This search asks which biaxial strain in the (110) plane gives BaZrO3 (cubic perovskite) a mean nearest-neighbour distance of 2.2809 Å, to within 0.0010 Å. Each step is a PBE calculation in CP2K 2026.2. We can compute the crystal only at -1.2, 0, +1.2 and +2.4 %.

The first run, at +1.2 %, gives 2.3038 Å.

So far the result is too high, and physics points the way: stretching a crystal usually moves its atoms apart. The search therefore tries −1.2 % and obtains 2.2813 Å. That is within the tolerance, so the search stops here.